Calculations with vdW-DF-C09 in SIESTA are used to find the pressure at which the change in volume per atom of AlH3 (R-3c) matches -12.9 %, with a tolerance of 1.0 %. Runs were possible at 5, 10, 15 and 20 GPa only, and the discussion below is confined to these settings.

The search begins at 15 GPa, where the result is -21.3 %. This value is below the target, and a single run does not reveal in which direction the setting should change. A second calculation is therefore made at 20 GPa, giving -25.0 %. A linear estimate based on the last two runs places the target near 3.6 GPa. The closest setting that can be used is 5 GPa, and there the result is -10.4 %. The target therefore lies between the results at 5 GPa and 15 GPa, so the next calculation is made at 10 GPa, between these two settings. It gives -16.8 %. Although the target of -12.9 % falls between the results obtained for 5 GPa and 10 GPa, which are neighbouring settings, neither result lies within the tolerance. Of the two, 5 GPa comes closest, giving -10.4 %. A straight line drawn between the two results would meet the target at roughly 7.0 GPa.